Finding the strain along [010] under uniaxial stress that gives In5Sb3P2 (Imm2) its target mean nearest-neighbour distance

This memo tracks a search: for In5Sb3P2 (Imm2), what strain along [010] under uniaxial stress brings the mean nearest-neighbour distance to 2.6171 Å within 0.0006 Å? Each run uses LDA in SIESTA. Keep in mind that the calculations can only be done at -1, 0, +1 and +2 %.

First up is +2 %, giving 2.6285 Å.

So far the result is too high. We know that stretching a crystal usually moves its atoms apart, so that points to +1 % as the next setting. It gives 2.6247 Å.

A linear estimate from the last two points puts the target near -1.0 %, so we run the closest setting, -1 %, and get 2.6172 Å.

The search ends here, since this is within the tolerance. Total: three runs.

For reference, here are all the runs described above, in the order they were made:

```
strain (%)  mean nearest-neighbour distance (Å)
2                                        2.6285
1                                        2.6247
-1                                       2.6172
```